Screening crystals of space group I4/mcm for a target elastic constant C11

Which of 14 crystals of space group I4/mcm has an elastic constant C11 of 64.03 GPa, within 10.00 GPa? We calculate the elastic constant C11 with SevenNet-0 in SevenNet 0.13.0, one candidate at a time. From earlier calculations we already know the mean nearest-neighbour distance of every candidate, as the following table shows.

| candidate | mean nearest-neighbour distance (Å) |
|---|---|
| V2Co | 2.4057 |
| Th2Al | 3.0992 |
| KBa4Sb3O | 2.9018 |
| Cd2Pd | 2.8116 |
| KBa4P3O | 2.6957 |
| In2Co | 2.7054 |
| CoMo2 | 2.4843 |
| Cs3MgBr5 | 3.0483 |
| KBa4Bi3O | 2.9754 |
| Na2Zn | 2.9944 |
| PdSi2 | 2.4169 |
| Ta2Co | 2.5736 |
| Ir3Ge | 2.5451 |
| Hf2Co | 2.6963 |

Among crystals of space group I4/mcm, a larger mean nearest-neighbour distance has mostly gone with a lower elastic constant C11 in earlier results. This guides which candidate to try next.

KBa4Sb3O is the first candidate. Its result is 30.80 GPa. The value is too low. Cd2Pd, whose mean nearest-neighbour distance is smaller at 2.8116 Å, comes next and gives 69.48 GPa. With this result inside the tolerance, the search stops here, after two runs.